The aim here is to find the share of Zn replaced by Mg at which Zn4Cd4Te5Se3 (Pm) has a density of 4.654 g/cm³, give or take 0.050 g/cm³. Each run uses r2SCAN in VASP 6.6.1. Runs can be done only at 0, 25, 50, 75 and 100 %, and at no other settings.

The first run, at 0 %, gives 5.607 g/cm³. Run one used an extreme setting, and its value was too high. That leaves settings on one side only, and 25 % comes next, giving 5.359 g/cm³.

Using a straight line through the two latest runs, the estimate is about 96 %. The nearest setting available is 100 %. Result: 4.654 g/cm³. That is within tolerance of the target, so the search stops here after three runs.